The search concerned Al3AsP2 (P3m1): at which strain along [0001] under uniaxial stress would its volume per atom be 21.27 Å³, within 0.02 Å³? It was carried out with PBE in the unnamed plane-wave code. Calculations could be performed at -3.6, -2.4, -1.2 and 0 %, and at these settings alone.

The value obtained in the first run, at −2.4 %, was 21.41 Å³. Because stretching a crystal usually gives it more volume, and the value up to this point was too high, −3.6 % was taken as the next setting. It yielded 21.26 Å³. Since the value was within the tolerance, the search concluded, having required two runs in all. By interpolation between the runs, exactly 21.27 Å³ corresponded to about −3.52 %.